This section searches 12 crystals of three elements for one with an effective hole mass of 0.66 mₑ, within 0.09 mₑ, calculating one candidate at a time with LDA in Quantum ESPRESSO. Geometries come from an earlier relaxation with PBE. Listed below is the band gap for each candidate, as found in earlier calculations.

```
candidate     structure  band gap (eV)
Al2AsP              R3m            1.3
Al3AsP2            Pmm2            1.2
PbZrO3             Amm2            2.6
ScInN2             R-3m            1.8
LiAlF4             R-3m            6.1
Na3LiH4           Pm-3m            3.3
PbZrO3           I4/mcm            2.1
TiPtGe     half-Heusler            0.8
Hf3Ge3N8            P-6            1.3
B3P2N              P3m1            0.4
LiTlF4             R-3m            2.3
Ga5As2P3            R3m            0.6
```

Among crystals of three elements, a larger band gap has mostly gone with a larger effective hole mass in earlier results, and the search uses this as a guide.

1. First comes Ga5As2P3, whose effective hole mass comes out as 0.12 mₑ.
2. For Al2AsP, chosen for its larger band gap of 1.3 eV after a result that was too low, the calculation gives 0.26 mₑ.
3. From a linear estimate through the last two results, the target lies near a band gap of 3.3 eV. The closest remaining candidate is Na3LiH4, at 3.3 eV, which gives 0.94 mₑ.
4. Next is PbZrO3 (Amm2), with a band gap of 2.6 eV, closest among the remaining candidates to the estimate of 2.5 eV from a straight line through the last two results. It gives 0.61 mₑ.

With this crystal found, the search is complete after four runs.